The following question is considered: which of 12 crystals with the fluorite structure has an elastic constant C11 of 163.51 GPa, within 5.00 GPa? The elastic constant C11 is obtained with PBE in Quantum ESPRESSO, one candidate after another. The mean nearest-neighbour distance of each candidate is known from earlier calculations and is listed in the table below.

```
candidate	mean nearest-neighbour distance (Å)
IrSn2	2.79
LaH2	2.45
BaCl2	3.20
VH2	1.82
SrI2	3.49
BaI2	3.62
HgF2	2.45
SrBr2	3.23
SrCl2	3.05
NiSi2	2.36
PbF2	2.60
CdF2	2.38
```

For crystals with the fluorite structure, a larger mean nearest-neighbour distance has mostly been found to go with a lower elastic constant C11 in earlier results, and the choice of the next candidate is guided accordingly.

The calculation is first performed for HgF2, yielding an elastic constant C11 of 133.67 GPa.

This result is too low, so a crystal with a smaller mean nearest-neighbour distance is taken next: NiSi2, with a mean nearest-neighbour distance of 2.36 Å. It gives 180.76 GPa.

To lower the result, a crystal with a larger mean nearest-neighbour distance is required, and CdF2, with 2.38 Å, is selected. It gives 163.16 GPa.

With this, the crystal that was sought has been found.